The strain along [110] under uniaxial stress required for a set mean nearest-neighbour distance in MgO (rock salt)

We seek the strain along [110] under uniaxial stress at which MgO (rock salt) has a mean nearest-neighbour distance of 2.1138 Å, to within 0.0009 Å. The mean nearest-neighbour distance is calculated with rigid-ion Morse using LAMMPS. Consider only -2.25, -1.5, -0.75 and 0 %, since runs at any other setting are not possible here.

The first run, at 0 %, gives 2.1201 Å. The value so far is too high. Since stretching a crystal usually moves its atoms apart, the next setting is -1.5 %. It gives 2.1079 Å.

Drawing a straight line through the last two results puts the target near -0.77 %. The closest setting available is -0.75 %. It gives 2.1139 Å. Since this agrees with the target 2.1138 Å within the tolerance, the search stops here.